Using VASP 6.6.1 and PBE, the effective electron mass of 15 crystals of space group Pnma is calculated candidate by candidate until one reaches 0.212 mₑ within 0.040 mₑ.

For each candidate, the band gap from earlier calculations is listed here.

```
candidate	band gap (eV)
ZrSO5	3.76
Zn2BrN	1.96
Sc2PbS4	1.64
SnAs2S4	0.71
ZnTeO4	1.08
CsSrBr3	4.50
BeAl2O4	6.11
HgSbS2Cl	1.00
WPb2O5	1.71
CsAlH4	5.06
Sc2PbTe4	0.60
AgTe	0.34
CaSeO3	4.16
NbAsO5	2.47
Sc2PbSe4	1.19
```

Here we rely on earlier results for crystals of space group Pnma, in which a larger band gap mostly goes together with a larger effective electron mass.

A first calculation on HgSbS2Cl returns 0.300 mₑ. To bring the result down, the search picks a crystal with a smaller band gap: Sc2PbTe4 (0.60 eV). It gives 0.518 mₑ. Against the rule of thumb, the result for Sc2PbTe4 moved away from the target, so band gap is not all that counts. The search continues. To bring the value down, AgTe is calculated (band gap 0.34 eV, smaller): 0.197 mₑ. The search ends with AgTe at 0.197 mₑ, after three runs.